### Tuning the Debye temperature of ZnS (zinc blende) through the share of Zn replaced by Cd

The question for ZnS (zinc blende) is this: at which share of Zn replaced by Cd does its Debye temperature come to 360.1 K, within 7.0 K? Calculations with PBEsol in VASP will tell us. The calculations, however, can be carried out only at 0, 25, 50, 75 and 100 %, so any answer has to come from among these settings.

The first run, at 25 %, gives 306.4 K. That lies below the target. With only one run we do not yet know which way to move, so we add a run at 50 %, which yields 276.2 K. Having gone the wrong way with the last step, we now run at 0 %, on the other side, and obtain 356.0 K. That falls within the tolerance, so no further runs are needed, and the search is complete after three runs.